At what shear strain between [1-100] and [11-20] does the minimum direct gap of ZnS (wurtzite) come to 3.775 eV, within 0.004 eV? Calculations with DD-r2SCANH in VASP 6.6.1 answer this. All structures are those obtained by prior relaxation with HSE06. Values exist only at 0, +1.2, +2.4 and +3.6 %, with no intermediate settings.

The first run, at 0 %, gives 3.800 eV. A value above the target at the outermost setting leaves settings on one side only. The next, +2.4 %, yields 3.747 eV. A linear estimate places the target at about +1.1 %. The run at the nearest setting, +1.2 %, yields 3.776 eV. The target of 3.775 eV is thus met within the tolerance.

All runs are summarized below in the order in which they were carried out.

| strain (%) | minimum direct gap (eV) |
|---|---|
| 0 | 3.800 |
| 2.4 | 3.747 |
| 1.2 | 3.776 |